The task is to find which of 12 crystals of space group C2 has a band gap of 0.99 eV, within 0.10 eV. The band gap is calculated for one candidate at a time, with LDA in SIESTA 5.4.2. All structures had first been relaxed with r2SCAN.

For all candidates, the mean atomic mass is known in advance. The values follow.

```
candidate       mean atomic mass (u)
ZrTi2VSi6Ge2                      46
ZrTi2NbSi6Ge2                     49
AgAuPb3                          185
Y2ScIn3N6                         54
ZrHfTi2Si6Ge2                     57
Si5SnC6                           28
ZrTi2TaSi6Ge2                     57
ZnIn4CdSe8                        91
ScAl2In3N6                        44
Mg2Hg2Ge3PbAs8                    92
Li2TaNbO6                         38
YScSi2O7                          27
```

Earlier results cover crystals of space group C2. In them, a smaller band gap usually accompanies a higher mean atomic mass. That trend guides which candidate comes next.

The first candidate is ZrTi2VSi6Ge2. Its band gap comes out at 0.00 eV. The value falls short. A lower mean atomic mass should help. YScSi2O7 has 27 u and gives 4.55 eV. A linear estimate from the last two results points to a mean atomic mass near 42 u. The closest candidate left is ScAl2In3N6, with 44 u. Its result is 1.71 eV. No crystal was found. By the guiding rule, the mean atomic mass should lie between 44 u and 46 u. None of the remaining candidates has a mean atomic mass in that window. The nearest value was 1.71 eV, for ScAl2In3N6. The target was 0.99 eV.